**Finding a crystal with a wanted shear modulus among crystals that contain phosphorus**

Here we look for a crystal with a shear modulus of 46.32 GPa, within 4.00 GPa, among 12 crystals that contain phosphorus. One candidate at a time is calculated with PBEsol using the unnamed code. Before we start, let's look at the formation energy of each candidate, as found in earlier calculations.

| candidate | formation energy (eV/atom) |
|---|---|
| GaBP2 (Pmc2_1) | -0.2563 |
| TaPO4 (Cmmm) | -2.0720 |
| Al4GaP5 (R3m) | -0.5441 |
| Cu3AgGe4P4S4 (R3m) | -0.2105 |
| Al2SbP (R3m) | -0.2681 |
| ScAlInBP4 (Cm) | -0.3237 |
| GaIn4P5 (R3m) | -0.2273 |
| Al2InAs2P (P3m1) | -0.3700 |
| Al3Ga2InAsP5 (Cm) | -0.4189 |
| TiNbPC (P4/mmm) | -0.6106 |
| TaGaCd2P4 (Pmm2) | -0.0691 |
| Si3P4 (P31c) | -0.0233 |

What do earlier results for crystals that contain phosphorus tell us? Mostly, a higher formation energy goes together with a lower shear modulus, and we will let this guide the choice. The first candidate is GaIn4P5, and its shear modulus comes out as 34.54 GPa. That falls short, so the next candidate is Al2InAs2P, with a lower formation energy of -0.3700 eV/atom. Its result is 36.52 GPa. This is too low, so a crystal with a lower formation energy is taken next: Al4GaP5, with -0.5441 eV/atom. It gives 46.98 GPa. This crystal matches the target, which ends the search after three runs.